The pressure is varied until the lattice parameter c of HfTi2VSi4 (Pmm2) lies within 0.0070 Å of 4.4461 Å. The lattice parameter c is obtained with r2SCAN in VASP 6.6.1. Only the settings 0, 2, 4 and 8 GPa are available for calculation.

The search starts at 0 GPa, which gives 4.5902 Å. The last result was too high. The relevant physical fact is that pressure usually shortens the lattice parameters. Accordingly, 2 GPa was chosen next. This run gave 4.5511 Å. A linear estimate from the last two runs places the target near 7.4 GPa. The run at 8 GPa, the nearest available setting, gives 4.4460 Å. The target is met within the tolerance. The search ends with this run.